## Choice of the share of Sr replaced by Ca for a wanted lattice parameter a in BaSr3Sb2O (I4mm)

The share of Sr replaced by Ca is sought at which the lattice parameter a of BaSr3Sb2O (I4mm) reaches 4.828 Å, within 0.010 Å. This is answered by calculations with MACE-MPA-0 in MACE 0.3.16. Runs are possible only at 0, 33.3, 66.7 and 100 %.

First, 66.7 % is tried. It gives 4.915 Å. This is too high. From one run, the direction is not known. So a second run is made at 33.3 %. It gives 4.996 Å. The wrong way was taken. The search turns back, to 100 %. There, 4.830 Å is found. The result is close enough to 4.828 Å, and the search is complete.